Which of 13 crystals that contain magnesium has a band gap of 0.6 eV, within 0.1 eV? The band gap was calculated for one candidate at a time with PBEsol in VASP.

For each candidate, the formation energy has already been calculated. These values are collected below.

| candidate | structure | formation energy (eV/atom) |
|---|---|---|
| MgZn3SeS3 | Cm | −0.901 |
| MgVAsO6 | Cm | −2.047 |
| Mg6CuAu | P4/mmm | −0.151 |
| MgSb2 | I4/mmm | −0.047 |
| Mg4GeC | P4/mmm | 0.115 |
| MgSeO4 | Cmcm | −1.506 |
| MgMnO3 | I4/mcm | −2.039 |
| Mg5Te3Se2 | I-4m2 | −0.963 |
| MgZnCdTe3 | P6_3mc | −0.511 |
| BaMgC2O6 | R-3m | −2.253 |
| LaMgScO4 | Aem2 | −3.189 |
| K2Mg2SbAs | Imma | −0.627 |
| Mg2CdSnS4 | P4/mmm | −0.922 |

Within crystals that contain magnesium, the formation energy and the band gap have mostly moved in opposite directions in earlier results, those with a higher formation energy having a smaller band gap. The next candidate is chosen accordingly. A first calculation on MgSeO4 yields 3.0 eV. As the result exceeds the target, the search moves to a higher formation energy. The next candidate, MgSb2 (−0.047 eV/atom), yields 0.0 eV. Linear estimate from the last two results: a formation energy of about −0.339 eV/atom. The closest remaining candidate is MgZnCdTe3, at −0.511 eV/atom. It gives 1.0 eV. The last two results define a straight line. It reaches the target at a formation energy of about −0.325 eV/atom. Among those left, Mg6CuAu is closest, at −0.151 eV/atom, and gives 0.0 eV. No untried candidate has a formation energy in the range from −0.511 eV/atom to −0.151 eV/atom, which is where the results so far and the guiding rule place the wanted crystal. The search therefore stops here. The nearest value obtained was 1.0 eV, for MgZnCdTe3.